**The formation energy across crystals of space group C2 and the search for a target value**

The question: which of 12 crystals of space group C2 has a formation energy of -1.4228 eV/atom, within 0.1000 eV/atom? The formation energy is calculated with SevenNet-0 in SevenNet, one candidate at a time.

We already know the mean atomic mass of every candidate. It is listed below:

| candidate | mean atomic mass (u) |
|---|---|
| CdSi2PbO7 | 44.34 |
| LaLuTa2O8 | 66.98 |
| Al3BiO6 | 38.59 |
| Si3Sn3N8 | 39.46 |
| LaYNb2O8 | 45.13 |
| FePdSn2Pb2 | 135.68 |
| ZnCd6Hg3Te8Se2 | 126.02 |
| Sc4N3F3 | 27.88 |
| Zr2Hf2TiWN6 | 71.26 |
| Li2Nb2N3F3 | 29.87 |
| Al2GaAg3Se6 | 76.76 |
| Ni2Pt2RhRu | 118.59 |

The trend holds within crystals of space group C2. Earlier results link a higher mean atomic mass to a higher formation energy in most cases. So the mean atomic mass guides the choice.

The first candidate is Al3BiO6. Its formation energy comes out as -2.5091 eV/atom. Too low. The next choice is Zr2Hf2TiWN6, whose mean atomic mass is higher, at 71.26 u. Its result is -1.4264 eV/atom. This is the crystal we were looking for. Its result matches the target, -1.4228 eV/atom.